The question is which of 12 crystals of four elements has an effective hole mass of 1.167 mₑ, within 0.040 mₑ. We calculate the effective hole mass with r2SCAN in the unnamed code, one candidate at a time. Before these calculations, the crystal structures had already been relaxed with PBE.

The table below lists the minimum direct gap for every candidate, taken from earlier calculations.

\begin{tabular}{lrr}
\hline
candidate & structure & minimum direct gap (eV) \\
\hline
Li4CuAgAs2 & R3m & 0.312 \\
TaSn2SbO6 & I4/m & 1.393 \\
Al3GaInAs5 & R3m & 0.766 \\
InGaZnO4 & R3m & 1.582 \\
KHf2BiO6 & C2/m & 3.631 \\
AlInAsP & R3m & 1.534 \\
YAlIn2N4 & I4/mmm & 0.949 \\
LuYAl2O6 & P4/mmm & 4.153 \\
Lu2TaPO8 & Cm & 3.795 \\
Sr2TaSbO6 & I4/m & 2.079 \\
ZrTiPb2O6 & P4mm & 3.344 \\
Pb4Te2SeS & Pmm2 & 0.737 \\
\hline
\end{tabular}

Among crystals of four elements, a larger minimum direct gap has mostly gone with a larger effective hole mass in earlier results, so we can use the minimum direct gap as a guide.

1. So we try Li4CuAgAs2 first, and the effective hole mass is 0.131 mₑ.
2. Since that's too low, we look for a larger minimum direct gap. For InGaZnO4 the minimum direct gap is 1.582 eV, and the result is 1.168 mₑ.

That is within the tolerance, so this crystal is the one we were looking for, found after two runs.